This section searches 12 crystals of space group R-3m for an effective electron mass of 0.567 mₑ, within 0.010 mₑ. Calculations are done individually with VASP, using PBEsol. Values of minimum direct gap for each candidate, from earlier calculations, are listed below.

```
candidate,minimum direct gap (eV)
Ra2SrP2O8,5.4
BaPbCl6,0.4
Cs2ZnS2O6,4.2
Mg6ZnSe7,1.4
K5Br2Cl3,4.5
ScInCu2O4,1.1
HfZnN2,2.6
Al4C3,1.9
SrAs2C,0.6
KN3,4.5
RbBiO2,1.6
LiScO2,3.8
```

Among crystals of space group R-3m, a larger minimum direct gap has mostly been found together with a larger effective electron mass in earlier results. This trend is used to select candidates. For KN3, the first candidate, the calculated effective electron mass is 1.087 mₑ. Too high. Moving to a smaller minimum direct gap, the next run is SrAs2C (minimum direct gap 0.6 eV), with a result of 0.201 mₑ. From a straight line through the two most recent results, the target lies at a minimum direct gap of about 2.2 eV. The next run is therefore Al4C3 (minimum direct gap 1.9 eV), giving 0.340 mₑ. Too low. Moving to a larger minimum direct gap, the next run is LiScO2 (minimum direct gap 3.8 eV), with a result of 0.563 mₑ. This meets the target of 0.567 mₑ, so the search ends with this crystal after four runs.